One of 10 films that contain magnesium is wanted whose ionisation energy is 5.41 eV within 0.04 eV. The ionisation energy comes from PW91 runs in GPAW, one crystal per run. Relaxation of the structures had been done earlier, with PBE. For every candidate, the band gap is already available from previous calculations and is listed below.

| candidate | crystal structure | film | band gap (eV) |
|---|---|---|---|
| MgZnSe2(11-20) | P3m1 | 6.2 Å | 2.453 |
| MgO(001) | rock salt | 4.3 Å | 3.317 |
| MgZnTe2(11-20) | P3m1 | 13.4 Å | 1.902 |
| Mg2TeS(010) | Cm | 8.7 Å | 2.353 |
| MgZnCd2Te4(010) | Cm | 11.5 Å | 1.570 |
| MgHf2O5(010) | Cmcm | 10.4 Å | 3.612 |
| MgCu2O3(100) | Pmmn | 8.1 Å | 0.163 |
| MgSiN2(010) | Pna2_1 | 16.2 Å | 3.019 |
| MgZn3Se2S2(11-20) | P3m1 | 4.0 Å | 3.062 |
| MgTe(10-10) | wurtzite | 12.0 Å | 2.424 |

The band gap serves as a guide here, since earlier results for films that contain magnesium show that a larger band gap mostly comes with a higher ionisation energy.

The first candidate is MgZnSe2(11-20), with an ionisation energy of 6.05 eV.

Above the target. Next is MgZnCd2Te4(010), whose band gap is smaller at 1.570 eV, with a result of 5.42 eV.

This is the crystal that was looked for. Total: two runs.